We want the share of Zr replaced by Hf that brings the distance to the site's neighbours of ZrAlCu (Imma) to 3.0459 Å, give or take 0.0005 Å. Calculations with r2SCAN, run in VASP, are used to find it. We can run at 0, 8.33, 12.5 and 25 % and at no other settings.

At 12.5 % the calculation returns 3.0474 Å. That is too high, and one run does not show which way to go, so a second run is made at 25 %. It gives 3.0461 Å. That is within the tolerance of the target, so the search stops here after two runs.